## Which share of Ge replaced by C gives Ge (P6_3/mmc) the volume per atom we want

Goal: find the share of Ge replaced by C at which the volume per atom of Ge (P6_3/mmc) is 10.646 Å³, give or take 0.900 Å³. The calculations are done with PBEsol in GPAW 26.7.0. Runs can only be done at the following settings: 0, 25, 62.5, 87.5 and 100 %.

Our first run is at 100 %, with a result of 5.612 Å³.

The first run already used the setting at one end of the range, and the result came out too low. That leaves only the settings on one side, so the next run uses 62.5 %, which gives 10.344 Å³. With that, the result is inside the tolerance and no further runs are needed.